Our target is a mean nearest-neighbour distance of 2.3773 Å for Ni4Si3Ge (R3), with a tolerance of 0.0006 Å. The setting we vary is the strain along [1-100] under uniaxial stress, and each run uses MACE-MPA-0 in MACE. The workflow can run calculations only at -1.2, 0, +1.2 and +2.4 %.

We start at 0 % and obtain 2.3726 Å.

So far the result is too low, and stretching a crystal usually moves its atoms apart. The search therefore moves to +1.2 %, on the side that corrects this, and obtains 2.3756 Å.

Drawing a straight line through the last two results, we expect the target near +1.9 %. We run the closest available setting, +2.4 %, and get 2.3771 Å.

This meets the target within the tolerance, and the search is complete after three runs.